Search among 12 crystals that contain gallium for a bulk modulus of 106.64 GPa, tolerance 7.00 GPa. Each candidate run separately with MACE-MPA-0 in MACE. The table lists the mean nearest-neighbour distance for each candidate. These values come from earlier calculations.

```
candidate    structure  mean nearest-neighbour distance (Å)
GdGa3O6           C2/m                               1.9164
AlGa4Sb5           I-4                               2.6816
GaIn2Sb3          Imm2                               2.7463
Mn4AlGaB4         Cmmm                               2.0069
GaCu2BS4         I-42m                               2.0884
YGaIn2N4            Pm                               2.0945
YScGa2O6            R3                               2.0333
AlGaIr2         P4/mmm                               2.6201
Al2GaIn3Sb6      P-4m2                               2.7389
Cr2GaAuO4         C2/m                               2.0608
Ga5InP6             Cm                               2.3975
Al2GaInSb4        Pmm2                               2.7065
```

For crystals that contain gallium, a larger mean nearest-neighbour distance mostly goes with a lower bulk modulus. That is from earlier results. We use it to pick the next candidate.

First calculation, GaIn2Sb3: 43.72 GPa. This is below the target, so a crystal with a smaller mean nearest-neighbour distance is next: Ga5InP6, with 2.3975 Å. It gives 78.01 GPa. From the last two results, a straight line points to a mean nearest-neighbour distance of about 2.1063 Å. Ran YGaIn2N4 (2.0945 Å): 107.10 GPa. This is the one. We stop here.